# Finding a target band gap among crystals that contain sodium

Which of 10 crystals that contain sodium has a band gap of 1.1 eV, within 0.1 eV? We calculate the band gap one candidate at a time with PBEsol in Quantum ESPRESSO 7.5.

Earlier calculations give the formation energy of each candidate, as the following table lists.

| candidate | formation energy (eV/atom) |
|---|---|
| NaLaZr2O6 (P4/mmm) | -3.23 |
| NaTcO4 (I4_1/a) | -1.69 |
| Cs2NaLaCl6 (Fm-3m) | -2.20 |
| Na2CdS2 (Ibam) | -0.89 |
| Na2LiSbO4 (P-6m2) | -1.32 |
| NaNbS3 (R3c) | -0.93 |
| NaBrF6 (R-3) | -1.48 |
| Na2Te (antifluorite) | -0.89 |
| Na2Mg2SbAs (Pccm) | -0.56 |
| CsNa3O2 (C2/m) | -1.13 |

Earlier results for crystals that contain sodium show that those with a higher formation energy mostly have a smaller band gap. We use this to guide the choice.

We start with Na2Te, which gives 2.0 eV.

That is too high, so we take a crystal with a higher formation energy: Na2Mg2SbAs, with -0.56 eV/atom. It gives 1.0 eV.

That matches the target 1.1 eV within the tolerance, and the search stops at this crystal after two runs.